This part of the data set looks for a crystal among 11 crystals of three elements whose band gap is 1.341 eV, to within 0.100 eV. Candidates are calculated one after the other with PBE in VASP 6.6.1. For each candidate, the mean nearest-neighbour distance is already available from earlier calculations and is collected in the table that follows.

\begin{tabular}{lrr}
\hline
candidate & structure & mean nearest-neighbour distance (Å) \\
\hline
SrSnO3 & P4/mbm & 2.190 \\
Al6Co2Pt & Immm & 2.460 \\
Ag2AuBi & F-43m & 3.021 \\
MnCdO2 & R3m & 2.077 \\
B2SbN3 & Cm & 1.556 \\
AlGa3P4 & Cm & 2.380 \\
TaSi3Ge4 & Amm2 & 2.446 \\
TaGaO4 & I4\_1/amd & 1.863 \\
CaZnO2 & P-6m2 & 2.193 \\
Rb2TiF6 & P-3m1 & 2.153 \\
ZrHf2S6 & Immm & 2.691 \\
\hline
\end{tabular}

Earlier results for crystals of three elements show that those with a larger mean nearest-neighbour distance mostly have a smaller band gap, and this guided the choice of candidates.

A first calculation, for ZrHf2S6, returns 0.000 eV.

To bring the value up, the search turns to AlGa3P4, which has a smaller mean nearest-neighbour distance of 2.380 Å. Its result is 1.403 eV.

This crystal is therefore the one the search was looking for, found after two runs.